Among 11 crystals that contain cadmium, we look for a maximum zone-centre phonon frequency without LO shift of 255.0 cm⁻¹, within 10.0 cm⁻¹. One candidate at a time, PBEsol calculations in SIESTA give the maximum zone-centre phonon frequency without LO shift. Previous calculations supply the bulk modulus for all candidates. We list them here.

```json
[
  {"candidate": "CdCoF4", "structure": "Cmmm", "bulk modulus (GPa)": 97.7},
  {"candidate": "Cd2SnSe3", "structure": "P-3m1", "bulk modulus (GPa)": 68.0},
  {"candidate": "MnCdSe2", "structure": "R3m", "bulk modulus (GPa)": 55.3},
  {"candidate": "Mg2CdBi2", "structure": "P-3m1", "bulk modulus (GPa)": 43.0},
  {"candidate": "CaLi4CdSi2", "structure": "R-3m", "bulk modulus (GPa)": 44.2},
  {"candidate": "BaCd2P2", "structure": "P-3m1", "bulk modulus (GPa)": 59.1},
  {"candidate": "CdWN2", "structure": "P6_3/mmc", "bulk modulus (GPa)": 212.9},
  {"candidate": "MgCdGe", "structure": "half-Heusler", "bulk modulus (GPa)": 55.8},
  {"candidate": "Cd2SnS3", "structure": "P-3m1", "bulk modulus (GPa)": 75.8},
  {"candidate": "MgCdHgSe3", "structure": "P3m1", "bulk modulus (GPa)": 50.9},
  {"candidate": "ZnCdO2", "structure": "P3m1", "bulk modulus (GPa)": 128.1}
]
```

Earlier results for crystals that contain cadmium show that those with a higher bulk modulus mostly have a higher maximum zone-centre phonon frequency without LO shift. We use this to guide the choice.

1. We begin with MnCdSe2 and obtain a maximum zone-centre phonon frequency without LO shift of 223.6 cm⁻¹.
2. The value falls short, and Cd2SnSe3 (bulk modulus 68.0 GPa, which is higher) comes next, giving 171.8 cm⁻¹.
3. The result for Cd2SnSe3 runs against the rule of thumb, so other factors besides the bulk modulus play a part. Since the value is too low, we try CdCoF4, which has a higher bulk modulus (97.7 GPa). It gives 471.1 cm⁻¹.
4. A straight line through the last two results puts the target at a bulk modulus of about 76.3 GPa. Of the crystals left, Cd2SnS3 comes nearest, with 75.8 GPa. It gives 256.5 cm⁻¹.

This is the crystal we look for, and no further candidates are needed.